At what biaxial strain in the (0001) plane does the minimum direct gap of YSc2InO6 (R3) come to 4.060 eV, within 0.020 eV? Calculations with r2SCAN in VASP answer this. The available settings are limited to 0, +0.5, +1 and +1.5 %.

The first calculation is done at 0 %. It comes out at 4.311 eV. The value from the first run, made at one end of the range of settings, is too high. The remaining candidates all lie on one side of it. Taking +1 % next, we get 4.131 eV. From a straight line through the previous two runs, the estimate is about +1.39 %. The next run is at +1.5 %, as near to it as we can get, giving 4.015 eV. Neither +1 % nor +1.5 %, which are neighbours among the settings, gives a result within the tolerance, although the target of 4.060 eV lies between their results. The closest is +1.5 %, with 4.015 eV. A straight line between the two points reaches the target at about +1.31 %.

The following table gathers every run described so far, listed in the order they were made.

| strain (%) | minimum direct gap (eV) |
|---|---|
| 0 | 4.311 |
| 1 | 4.131 |
| 1.5 | 4.015 |